# Screening crystals that contain antimony by maximum atomic spin moment

We have 11 crystals that contain antimony. We want one whose maximum atomic spin moment is 2.770 μB, give or take 0.100 μB. Candidates are calculated one by one with PBE in CP2K. Each candidate's density of states near the Fermi level is already known from earlier work. Here they are.

```
candidate      structure  DOS within 0.2 eV of the Fermi level (states/eV per atom)
Mn2NiAuSb2           R3m                                                      0.205
CrWSb2             P-6m2                                                      0.643
Mn2CdSb            P-6m2                                                      0.819
Mn2PbSb            P-6m2                                                      0.477
Mn2NiCuSb2           R3m                                                      0.287
CrSb2               Pnnm                                                      0.342
MnPdSb      half-Heusler                                                      0.327
CrSb           NiAs type                                                      0.506
CrSb2             I4/mcm                                                      0.620
VWSb2              P-6m2                                                      0.676
Fe2SbP             P-6m2                                                      1.041
```

Earlier results for crystals that contain antimony show a pattern. Those with a higher density of states near the Fermi level mostly have a smaller maximum atomic spin moment. This guides our choice.

1. Our first choice is Mn2PbSb. The calculation gives 3.873 μB.
2. This is above the target. Next comes VWSb2, whose density of states near the Fermi level is higher: 0.676 states/eV per atom. It gives 0.688 μB.
3. The last two results, joined by a straight line, point to a density of states near the Fermi level of roughly 0.546 states/eV per atom. Next: CrSb (0.506 states/eV per atom), result 3.515 μB.
4. Drawing a straight line through the last two results suggests a density of states near the Fermi level of about 0.551 states/eV per atom. Next is CrSb2 (I4/mcm), which comes nearest with 0.620 states/eV per atom. It returns 2.728 μB.

That matches 2.770 μB. The search ends after four runs.